Which of 15 crystals of space group P-62m has a density of 7.200 g/cm³, within 0.200 g/cm³? The density is calculated with PBE in VASP, one candidate at a time. The mean atomic mass of each candidate is already known:

| candidate | mean atomic mass (u) |
|---|---|
| HfF5 | 45.6 |
| TiSe3 | 71.2 |
| PtB10 | 27.6 |
| Si5N | 25.7 |
| MoSe3 | 83.2 |
| TaAl5 | 52.6 |
| Sr3CuH2 | 54.7 |
| Zn2Si3N3 | 32.1 |
| SiB6 | 13.3 |
| Al3H2 | 16.6 |
| Sb5Se | 114.6 |
| NdTl2P3 | 107.7 |
| Zn2S | 54.3 |
| TaH5 | 31.0 |
| Si4B | 24.6 |

For crystals of space group P-62m, a higher mean atomic mass has mostly gone with a higher density in earlier results. This guides the choice here.

First candidate: Sr3CuH2, density 2.573 g/cm³. The value is too low, so the next pick has a higher mean atomic mass. Sb5Se, with 114.6 u, gives 7.169 g/cm³. Match found: this is the crystal that was looked for. Search closed.